The aim is to identify, among 15 crystals of the CdI2 type, one with a mean nearest-neighbour distance of 2.673 Å within 0.020 Å, and to this end the candidates are calculated one at a time with LDA in VASP 6.6.1.

The mean atomic mass of each candidate is already known and is listed in the table below.

```
candidate,mean atomic mass (u)
Co2Pd,74.76
TaS2,81.69
SiSe2,62.01
NbMo2,94.94
ZrSe2,83.06
Ag2Au,137.57
WMo2,125.25
NbRe2,155.11
TiMo2,79.92
MnNi2,57.44
NiIr2,147.71
WS2,82.65
SiS2,30.74
VS2,38.35
MnFe2,55.54
```

For crystals of the CdI2 type, earlier results indicate that a higher mean atomic mass mostly comes with a larger mean nearest-neighbour distance. This relation is used to direct the search.

The search begins with Co2Pd, whose mean nearest-neighbour distance comes out as 2.431 Å. This falls short of the target, and the search therefore turns to a crystal with a higher mean atomic mass, namely WMo2 (125.25 u). Its result is 2.704 Å. The result lies above the target, so the next candidate should have a lower mean atomic mass. This is NbMo2, whose mean atomic mass is 94.94 u, and it yields 2.727 Å. This result for NbMo2 departs from the expected trend and moves away from the target, a sign that other factors besides the mean atomic mass play a part. The search is therefore continued. Because the value exceeds the target, WS2 is tried next, since its mean atomic mass of 82.65 u is lower. It returns 2.406 Å. A linear estimate based on the last two results suggests a mean atomic mass of about 92.87 u. Of the remaining crystals, ZrSe2 (83.06 u) lies nearest to this, and its result is 2.661 Å. It follows that this is the crystal being looked for, found after five runs.